## Search for the biaxial strain in the (001) plane that sets the mean nearest-neighbour distance of ZrO2 (P4_2/nmc)

The aim is to find the biaxial strain in the (001) plane at which ZrO2 (P4_2/nmc) has a mean nearest-neighbour distance of 2.102 Å, within 0.002 Å. The mean nearest-neighbour distance is calculated with PBE in Quantum ESPRESSO. Calculations are available only at 0, +1.2, +2.4 and +3.6 %.

The first run, at 0 %, gives 2.078 Å.

So far the value is too low. The next setting, +2.4 %, is chosen on the side indicated by the fact that stretching a crystal usually moves its atoms apart, and it gives 2.101 Å. This meets the target of 2.102 Å within the tolerance, and no further runs are needed.